The task is to find the thickness of a film with (11-20) faces at which the minimum direct gap of GaBN2 (P3m1) reaches 2.10 eV, within 0.04 eV. We answer this with AM05 calculations in SIESTA 5.4.2. Before running these calculations, we relaxed all structures with HSE06. The available settings are 4.3, 5.7, 7.2 and 8.6 Å. Nothing in between can be computed.

Our starting point is 8.6 Å, with a result of 2.33 eV. The first run used the setting at one end of the range, and its result was already too high. That leaves only the settings on one side, so the next run uses 5.7 Å, which gives 2.10 eV. The run at 5.7 Å gives 2.10 eV, which is within tolerance. The search took two runs.